Which of the crystals of space group Imm2 meets a target band gap

We look for the crystal among 13 crystals of space group Imm2 whose band gap is 4.45 eV, within 0.20 eV, and calculate the band gap of one candidate at a time with PBE in GPAW. Before these calculations, the crystal structures had been relaxed with r2SCAN.

The known mean atomic mass of the candidates is collected in the following table.

```
candidate   mean atomic mass (u)
NaLaHf2O6                  61.49
Al2GaAs3                   58.08
SiGeO4                     27.45
Zn4CdSe4S                  72.19
Al2GaP3                    36.10
Al2GaSb3                   81.49
Al2GaBi3                  125.10
Hg5Te4Se                  159.23
Ta3NbN4                    86.47
YSc3InN5                   40.86
Ta2W2Si7Ge                 83.23
HfSi2SnO8                  40.11
GaIn4Sb5                  113.78
```

For crystals of space group Imm2, earlier results link a higher mean atomic mass to a smaller band gap in most cases, and the search relies on this link.

The search starts with Ta3NbN4, whose band gap comes out at 0.00 eV.

That is too low, so the next candidate has a lower mean atomic mass: SiGeO4, at 27.45 u. It gives 4.38 eV.

This crystal fits the target of 4.45 eV, and the search concludes after two runs in total.